Which of 10 crystals that contain rhodium has a density of states near the Fermi level of 1.83 states/eV per atom, within 0.06 states/eV per atom? We calculate the density of states near the Fermi level candidate by candidate with r2SCAN-L in VASP.

Earlier calculations give the mean nearest-neighbour distance for every candidate, as the following table shows.

```
candidate,mean nearest-neighbour distance (Å)
Al3RhIr2 (P4/mmm),2.5928
V7Rh (Im-3m),2.5870
AuRh3 (Cmmm),2.7624
Al3RhRu2 (P4/mmm),2.5783
Cr3Rh (Pm-3n),2.3671
MnCoRhGe (F-43m),2.5622
NbRh3 (Cu3Au type),2.7503
TiRh (P4/mmm),2.6991
Pt3Rh (Cmmm),2.7854
Ta3Rh (Pm-3n),2.6553
```

Earlier results indicate that, among crystals that contain rhodium, the density of states near the Fermi level is mostly higher when the mean nearest-neighbour distance is larger. We let this guide the search. We begin with Al3RhRu2 and find 0.61 states/eV per atom. The result lies below the target. We move to a larger mean nearest-neighbour distance and choose AuRh3 (2.7624 Å), which yields 1.74 states/eV per atom. The last two results define a line that meets the target at a mean nearest-neighbour distance of roughly 2.7771 Å. We choose Pt3Rh (Cmmm), with 2.7854 Å, and get 1.94 states/eV per atom. The search ends here without a match. The results so far and the search rule place the wanted mean nearest-neighbour distance between 2.7624 Å and 2.7854 Å, but none of the untried candidates falls in that range. The closest value comes from AuRh3, at 1.74 states/eV per atom.